**Finding a crystal with a chosen ionisation energy among sheets that contain hafnium**

Among 9 sheets that contain hafnium, we seek one whose ionisation energy equals 6.141 eV within 0.050 eV, evaluating the candidates one after another with LAK in VASP 6.6.1. Before these calculations, the structures had been relaxed with PBEsol.

The table below gives the band gap of each candidate, taken from earlier calculations.

| candidate | band gap (eV) |
|---|---|
| HfSnS4 | 1.00 |
| HfS2 | 1.82 |
| HfSn3S8 | 1.65 |
| Hf2SnSe3S3 | 1.08 |
| ZrHfSe2S2 | 0.95 |
| HfSeS | 1.24 |
| HfSnN2Cl2 | 2.21 |
| ZrHfSe4 | 0.88 |
| Hf3SnS8 | 0.87 |

Since earlier results for sheets that contain hafnium show a larger band gap mostly accompanying a higher ionisation energy, the search among them relied on this tendency.

For the first candidate, HfSnN2Cl2, the calculation gives 7.367 eV. This is too high, so a crystal with a smaller band gap comes next: Hf2SnSe3S3, whose band gap is 1.08 eV. It gives 6.295 eV. The straight line through the last two points reaches the target at a band gap near 0.92 eV, and ZrHfSe2S2, whose band gap of 0.95 eV is closest among those left, yields 6.106 eV. This is the crystal that was sought, and the search ends here.